To find the strain along [100] under uniaxial stress at which Ni2Pt (Immm) has a volume per atom of 12.00 Å³ (within 0.01 Å³), calculations were run with PBEsol using the unnamed code. The settings covered by the runs are -3, -2, -1 and 0 %. No other settings can be checked with this data.

At 0 %, the first calculation gives 12.09 Å³.

Because stretching a crystal usually gives it more volume, a value that is too high tells us which side to search next. The next setting is -2 %, with a result of 12.00 Å³.

Since this falls within the tolerance, the search is complete.